Find which of 12 crystals that contain lanthanum has a formation energy within 0.100 eV/atom of -1.466 eV/atom. Each candidate is calculated in turn, using r2SCAN in VASP 6.6.1.

From earlier calculations, the mean nearest-neighbour distances of the candidates are as follows.

| candidate | mean nearest-neighbour distance (Å) |
|---|---|
| LaCoPb2 (Cmcm) | 2.7515 |
| La2BiN (P4/nmm) | 2.6288 |
| LaSc2AlO6 (P-3m1) | 2.0971 |
| La2AsN (P4/nmm) | 2.5665 |
| LaNbO4 (P-4m2) | 2.1541 |
| LaTe (wurtzite) | 3.1015 |
| La3GaIn2Pt3 (Amm2) | 2.8891 |
| La2SbO2 (I4/mmm) | 2.6259 |
| LaZnNi (P-62m) | 2.7438 |
| Ba2LaCu3O7 (Pmmm) | 2.1050 |
| La2O3 (P6/mmm) | 2.4570 |
| La3InN (Pm-3m) | 2.7807 |

For crystals that contain lanthanum, earlier results show the formation energy is mostly higher where the mean nearest-neighbour distance is larger. That points the way.

We begin with La2O3, which gives -3.496 eV/atom.

The value is too low. Moving to a larger mean nearest-neighbour distance, LaTe (3.1015 Å) gives -1.220 eV/atom.

The value is too high. Moving to a smaller mean nearest-neighbour distance, La3GaIn2Pt3 (2.8891 Å) gives -1.117 eV/atom.

Against expectation, La3GaIn2Pt3 moved away from the target. The mean nearest-neighbour distance is therefore not decisive on its own. The search continues. Since the value exceeds the target, we choose a smaller mean nearest-neighbour distance: La3InN (2.7807 Å), which gives -1.075 eV/atom.

La3InN does not follow the rule of thumb: its result lies further from the target. Other factors besides the mean nearest-neighbour distance matter, and we continue. Since the value exceeds the target, we choose a smaller mean nearest-neighbour distance: La2BiN (2.6288 Å), which gives -1.534 eV/atom.

We have found the crystal matching -1.466 eV/atom, after five runs.